Calculations with PBEsol in VASP are used to find out which pressure brings the lattice parameter a of InCuO2 (P4mm) to 3.90 Å, to within 0.01 Å. No settings other than 0, 3, 9 and 12 GPa can be used in the calculations.

The search starts at 12 GPa, where the result is 3.86 Å. Because pressure usually shortens the lattice parameters, and the value at this point is too low, it makes sense to move to 3 GPa. This run gave 3.90 Å. This is within the tolerance of the target, so the search ends here.